**Locating a target longitudinal speed of sound among crystals that contain silicon**

A crystal with a longitudinal speed of sound of 4.6 km/s, within 0.1 km/s, was searched for among 13 crystals that contain silicon. To this end, the longitudinal speed of sound was computed with UPET, using PET-OMat-S, for one candidate at a time. The following table gives the known mean atomic mass for each candidate.

| candidate | structure | mean atomic mass (u) |
|---|---|---|
| MgSiN2 | P3m1 | 20 |
| TaVSi4 | P6_222 | 57 |
| Si14GeSn | P-42m | 37 |
| HfIrSi2 | Pmma | 107 |
| NbV2WSi8 | Pmmm | 50 |
| Si4Ge5Sn | Cm | 59 |
| Pd4Ir4Si7Ge | Pm | 91 |
| NiPdIrRuSi8 | P2/m | 57 |
| Pt2SiGe | Pmma | 123 |
| Pd2PtWSi4 | Pm | 88 |
| Co2Pd2Si3Ge | Pm | 61 |
| Co3Ni2Si10 | Immm | 38 |
| Hf3Co3SiGe2 | P-62m | 98 |

Among crystals that contain silicon, a higher mean atomic mass has been found in earlier results to go mostly with a lower longitudinal speed of sound, and the selection was guided accordingly.

The first candidate was Pd4Ir4Si7Ge, for which a longitudinal speed of sound of 5.2 km/s was obtained.

As the value was too high, HfIrSi2 was taken next because of its higher mean atomic mass of 107 u. A value of 4.6 km/s was obtained.

Since this result lies within the tolerance, the search was concluded with this crystal.